Calculations with PBEsol in SIESTA 5.4.2 are used to find at which biaxial strain in the (100) plane the in-plane stress of CoSbO4 (I-4m2) comes to −3.9 GPa, within 0.6 GPa. Runs could be performed at -1.6, -0.8, +0.8 and +1.6 % and at no other settings.

A first calculation at +1.6 % gives 4.7 GPa. Here the value was too high, and more stretching needs more tensile stress. The next setting chosen on that basis was +0.8 %, giving 2.4 GPa.

Drawing a straight line through the last two results puts the target near −1.39 %, so the next run is at −1.6 %, the closest setting available. It gives −5.5 GPa. On a straight line through the two latest results, the target falls at about −1.11 %, and the run at −0.8 %, the nearest available setting, gives −2.6 GPa. No setting met the target. The neighbouring settings −1.6 % and −0.8 % bracket the target of −3.9 GPa, but neither result falls within the tolerance. The closer of the two is −0.8 %, with −2.6 GPa, and a straight line between the two results reaches the target at about −1.16 %.